Which of 13 crystals of two elements has a maximum zone-centre phonon frequency without LO shift of 156.7 cm⁻¹, within 9.0 cm⁻¹? The maximum zone-centre phonon frequency without LO shift is calculated with PBE+D3(BJ) in VASP, one candidate at a time. The table lists the volume per atom of every candidate, taken from earlier calculations.

```
candidate,volume per atom (Å³)
GaS (R3m),21.4
SnS2 (Fd-3m),23.1
MgBr2 (CdI2 type),26.3
GaTe (P-6m2),29.8
SbCl3 (R-3),32.1
Te5Se (C2),30.8
LiAu (CsCl type),14.1
PtTe2 (CdI2 type),24.1
SnF4 (I4/mmm),13.8
ZrTe2 (CdI2 type),28.4
BaCl2 (CdI2 type),35.5
PdAs2 (I4/mmm),17.0
GaAg (WC type),16.8
```

Among crystals of two elements, a larger volume per atom has mostly gone with a lower maximum zone-centre phonon frequency without LO shift in earlier results. The choice of the next candidate relies on this, within crystals of two elements only.

The first candidate is SnF4, with a maximum zone-centre phonon frequency without LO shift of 644.6 cm⁻¹. This is too high, so a crystal with a larger volume per atom is next: BaCl2, with 35.5 Å³. It gives 153.4 cm⁻¹. This crystal is the one that was looked for. No further candidates are checked.